### Setting the density of Zn5HgSe6 (Pm) by adjusting the biaxial strain in the (001) plane

Using PBEsol in VASP 6.6.1, we look for the biaxial strain in the (001) plane that brings the density of Zn5HgSe6 (Pm) to 5.838 g/cm³, within 0.010 g/cm³. Only the settings -1, 0, +1 and +2 % are available for runs.

We start at 0 %, which gives 5.920 g/cm³.

The current value is too high. It is known that stretching a crystal usually lowers its density, so +1 % is the sensible next step. The run at +1 % gives 5.844 g/cm³. That is close enough to the target of 5.838 g/cm³, and the search stops after two runs.